## Determination of the biaxial strain in the (0001) plane at which Si2Ge3Sn2C (R3m) attains a specified volume per atom

For Si2Ge3Sn2C (R3m), runs with PET-MAD-S 1.6 in UPET were used to locate the biaxial strain in the (0001) plane that gives a volume per atom of 20.84 Å³ ± 0.06 Å³. Calculations are available only at the following settings: -3, -2, -1 and 0 %.

The search begins at −3 %, where the result is 20.67 Å³. As stretching a crystal usually gives it more volume, and the value obtained so far was too low, the search continued with −2 %. The result was 20.98 Å³. For this entry no available setting is accepted. The target, 20.84 Å³, falls between the results at −3 % and −2 %, two neighbouring settings, and neither is within the tolerance. The closest value, 20.98 Å³, comes from −2 %. On a straight line between the two results the target corresponds to about −2.5 %.